Sought is a crystal among 16 crystals of space group P-43m whose mean nearest-neighbour distance lies within 0.04 Å of 2.66 Å. Calculations use MACE-MPA-0 in MACE 0.3.16, one candidate after another.

Known in advance is the mean atomic mass of every candidate:

<table>
<tr><th>candidate</th><th>mean atomic mass (u)</th></tr>
<tr><td>Cu4SO</td><td>50.37</td></tr>
<tr><td>CuAg3I4</td><td>111.84</td></tr>
<tr><td>Cd4TeSe3</td><td>101.77</td></tr>
<tr><td>La3GdPt4Bi4</td><td>182.52</td></tr>
<tr><td>Cu3SbS4</td><td>55.08</td></tr>
<tr><td>Hf3Ge4Sn</td><td>118.09</td></tr>
<tr><td>Al4AsN3</td><td>28.11</td></tr>
<tr><td>Li3NbS4</td><td>30.25</td></tr>
<tr><td>GaIn3As4</td><td>89.23</td></tr>
<tr><td>In4Sb3N</td><td>104.82</td></tr>
<tr><td>In4Sb3As</td><td>112.44</td></tr>
<tr><td>Mg3CdO4</td><td>31.17</td></tr>
<tr><td>CsRb7O4</td><td>66.27</td></tr>
<tr><td>In4Sb3P</td><td>106.94</td></tr>
<tr><td>Hf4CoIr3Sb4</td><td>153.05</td></tr>
<tr><td>AlGa3P4</td><td>45.01</td></tr>
</table>

Guide for the choice: in earlier results for crystals of space group P-43m, the mean nearest-neighbour distance is mostly larger where the mean atomic mass is higher.

Candidate one, La3GdPt4Bi4, has a mean nearest-neighbour distance of 2.97 Å. Above the target: a lower mean atomic mass is needed, and Hf4CoIr3Sb4, at 153.05 u, gives 2.67 Å. The search therefore ends here, after two runs, with the crystal that reaches 2.66 Å.